At which pressure does the volume per atom of Sr2ZrTiO6 (P4/mmm) come to 12.396 Å³, within 0.020 Å³? This was determined from LDA calculations in the unnamed plane-wave code. Only the settings 0, 2, 4 and 6 GPa are accessible in the present set of runs.

Our initial setting of 0 GPa gives 12.649 Å³.

At this stage the result was too high. It is known that pressure lowers the volume per atom, so 2 GPa was chosen next, giving 12.516 Å³.

From a straight line through the two most recent points, the target lies at roughly 3.8 GPa. At 4 GPa, the closest setting available, we obtain 12.390 Å³.

No further settings were tried, as this value falls within the tolerance. The search thus required three runs.